This search covers 10 single layers that contain nitrogen. The goal is an electron affinity of 4.0 eV, within 0.1 eV. Candidates are calculated one at a time with PBE in CP2K. Earlier calculations give the mean nearest-neighbour distance of every candidate. These values are listed below.

\begin{tabular}{lr}
\hline
candidate & mean nearest-neighbour distance (Å) \\
\hline
Ga3P2N & 2.004 \\
Al3P2N & 1.968 \\
B2PN & 1.563 \\
Ge2BrN & 2.163 \\
HfSnN2Cl2 & 2.330 \\
B3PN2 & 1.542 \\
AlBN2 & 1.539 \\
Ge2IN & 2.199 \\
ZrSnN2Cl2 & 2.342 \\
GaN & 1.861 \\
\hline
\end{tabular}

Among single layers that contain nitrogen, a larger mean nearest-neighbour distance mostly goes with a larger electron affinity. This is known from earlier results. It guides the choice of candidates. We begin with GaN, which gives 3.2 eV. This is too low. So we pick a crystal with a larger mean nearest-neighbour distance: Al3P2N, with 1.968 Å. It gives 2.8 eV. Here the rule of thumb does not hold. The result for Al3P2N went the wrong way. The mean nearest-neighbour distance is not the only thing that counts. We try further candidates. We are below the target. Next is Ge2IN, with a larger mean nearest-neighbour distance of 2.199 Å. Its result is 4.5 eV. A straight line through the last two results puts the target at a mean nearest-neighbour distance of about 2.131 Å. Of the remaining candidates, Ge2BrN comes nearest, with 2.163 Å. It gives 4.3 eV. The last result is too high. We therefore try Ga3P2N, whose mean nearest-neighbour distance of 2.004 Å is smaller. This gives 4.0 eV. The tolerance is met. We have found the crystal we were looking for.